# Finding the share of I replaced by Br at which Mg2PbI6 (R3m) attains a chosen lattice parameter b

The aim here is to find at which share of I replaced by Br the lattice parameter b of Mg2PbI6 (R3m) comes to 4.195 Å, within 0.009 Å. I answer this with PET-OMat-S+D3(BJ) calculations in UPET. Calculations can be carried out only at the following settings: 0, 8.3, 50, 83.3 and 100 %.

The first run, at 0 %, gave 4.223 Å. Starting from an extreme setting gave a value that was too high. With every remaining setting on one side, 8.3 % was tried next, and the result was 4.200 Å. This lies within the tolerance around the target of 4.195 Å, so I ended the search after two runs.